## A survey of films with (0001) faces for a chosen surface energy

The question here is which of 11 films with (0001) faces has a surface energy of 0.60 J/m², within 0.10 J/m², with the surface energy calculated for one candidate at a time at the r2SCAN level in GPAW 26.7.0. The table below lists the mean nearest-neighbour distance of each candidate, taken from earlier calculations.

| candidate | crystal structure | film | mean nearest-neighbour distance (Å) |
|---|---|---|---|
| Ge(0001) | hcp | 10.0 Å | 2.80 |
| Cu3Sn(0001) | P6_3/mmc | 4.3 Å | 2.59 |
| Ga(0001) | R-3m | 12.3 Å | 2.63 |
| WMo2(0001) | CdI2 type | 8.2 Å | 2.58 |
| Te(0001) | P3_121 | 8.0 Å | 2.66 |
| Al(0001) | P6_3/mmc | 11.6 Å | 2.82 |
| CrSi2(0001) | P6_222 | 10.5 Å | 2.40 |
| B(0001) | R-3m | 4.2 Å | 1.70 |
| Zr(0001) | P6/mmm | 11.4 Å | 2.99 |
| Na3Bi(0001) | P6_3/mmc | 14.4 Å | 3.16 |
| NbSi2(0001) | P6_222 | 13.1 Å | 2.57 |

Since earlier results for films with (0001) faces show that those with a larger mean nearest-neighbour distance mostly have a lower surface energy, the mean nearest-neighbour distance of each candidate offered a guide to where its surface energy would lie.

Calculated first, Ga(0001) has a surface energy of 0.89 J/m². Because the last value is too high, Ge(0001) is chosen next for its larger mean nearest-neighbour distance of 2.80 Å, yielding 0.24 J/m². A straight line through the last two results puts the target at a mean nearest-neighbour distance of about 2.71 Å. Of the remaining candidates, Te(0001) comes nearest with 2.66 Å, and it gives 0.57 J/m². As this result meets the target within the tolerance, this crystal is the one being looked for, and the search was complete after three runs.